# Finding the strain along [0001] under uniaxial stress at which Si5Ge6Pb (P3m1) reaches a target uniaxial stress

The question here is at which strain along [0001] under uniaxial stress the uniaxial stress of Si5Ge6Pb (P3m1) reaches 1.5 GPa, within 0.2 GPa. Calculations with RPBE in SIESTA are used to answer it. Within this work, runs are possible at -2, -1, +1 and +2 % and at no other settings.

At -2 %, the first run yields -1.9 GPa. It is known that more stretching needs more tensile stress. With the present value too low, the next run therefore uses +1 %, which yields 0.9 GPa. Linear estimation from the last two runs gives about +1.6 %. Of the available settings, +2 % lies nearest, and it yields 1.9 GPa. Neither of the adjacent settings +1 % and +2 % meets the tolerance, although the target of 1.5 GPa lies between their results. The closest result belongs to +2 %, with 1.9 GPa. A linear estimate between the two puts the crossing at roughly +1.6 %.

The table below lists all runs described above, in the order in which they were carried out.

\begin{tabular}{lr}
\hline
strain (\%) & uniaxial stress (GPa) \\
\hline
-2 & -1.9 \\
1 & 0.9 \\
2 & 1.9 \\
\hline
\end{tabular}